## A search over crystals of four elements for a chosen transverse speed of sound

Our goal is a crystal with a transverse speed of sound of 1.842 km/s, within 0.100 km/s, among 11 crystals of four elements. With SevenNet-0 in SevenNet, we calculate one candidate at a time until we find one.

For each candidate we already know the mean atomic mass, as listed below.

```json
[
  {"candidate": "Cs4Sn3PbF12", "structure": "Im-3m", "mean atomic mass (u)": 66},
  {"candidate": "Si2GeSnO8", "structure": "P2/m", "mean atomic mass (u)": 31},
  {"candidate": "Co2NiPtSi4", "structure": "Pm", "mean atomic mass (u)": 60},
  {"candidate": "Al3GaCd2S8", "structure": "C2", "mean atomic mass (u)": 45},
  {"candidate": "HfSiGe2O8", "structure": "Pmmm", "mean atomic mass (u)": 40},
  {"candidate": "Mg2ZnCd3Se6", "structure": "P2/m", "mean atomic mass (u)": 77},
  {"candidate": "TiHg4GeSe8", "structure": "C2", "mean atomic mass (u)": 111},
  {"candidate": "ScGaCu2O4", "structure": "Imm2", "mean atomic mass (u)": 38},
  {"candidate": "NiCu2PbS4", "structure": "I-4", "mean atomic mass (u)": 65},
  {"candidate": "ZrHfVO6", "structure": "P3m1", "mean atomic mass (u)": 46},
  {"candidate": "TiTaNbN3", "structure": "Amm2", "mean atomic mass (u)": 61}
]
```

The choice of candidates is guided by earlier results for crystals of four elements, in which a higher mean atomic mass mostly comes with a lower transverse speed of sound.

The calculation for Si2GeSnO8, our first candidate, yields 4.975 km/s.

The result lies above the target. Following the rule of thumb, we pick a crystal whose mean atomic mass is higher, namely Mg2ZnCd3Se6 (77 u), and obtain 1.810 km/s.

With this result the search is over, because this crystal is the one being sought.